### Tuning the density of HfTi2NiSi4 (Pm) through the pressure

To find the pressure at which HfTi2NiSi4 (Pm) attains a density of 6.6 g/cm³, within 0.1 g/cm³, we performed a series of PET-OMat-S calculations with UPET. Since runs are possible only at 0, 5, 10, 15 and 20 GPa, the answer is restricted to these values.

Starting at 0 GPa, we obtain 6.0 g/cm³. It is known that pressure raises the density. As the current result was too low, this pointed to 5 GPa as the next setting, and the run there gave 6.3 g/cm³.

The straight line defined by the last two results crosses the target at approximately 10.0 GPa, so the next run was made at 10 GPa, the nearest available setting. It yields 6.6 g/cm³. The result is thus within the tolerance, and the search concluded after three runs in total.

All calculations referred to in the preceding paragraphs are gathered in the table below, listed chronologically.

```
pressure (GPa)  density (g/cm³)
0                           6.0
5                           6.3
10                          6.6
```